# Search over shear strain between [001] and [100] for a chosen band gap in Al2GaAsP2 (Imm2)

The question is which shear strain between [001] and [100] gives Al2GaAsP2 (Imm2) a band gap of 1.12 eV, within 0.01 eV. It is answered by calculations with PBEsol, carried out in VASP 6.6.1. Calculations are available only at the following settings: 0, +1.5, +3 and +4.5 %.

A first calculation at 0 % gives 1.32 eV. The search proceeds to +1.5 % and obtains 1.29 eV. This follows from the first run, made at the edge of the range, having returned too high a value, which left only one side to explore. The last step went the right way but not far enough, so the next run is at +3 %. It gives 1.22 eV. A linear estimate based on the last two runs gives about +5.1 %. Taking the nearest available setting, +4.5 %, the result is 1.12 eV. As this falls within the tolerance, the search is complete.

For reference, the runs described above are tabulated here in the order in which they were performed.

| strain (%) | band gap (eV) |
|---|---|
| 0 | 1.32 |
| 1.5 | 1.29 |
| 3 | 1.22 |
| 4.5 | 1.12 |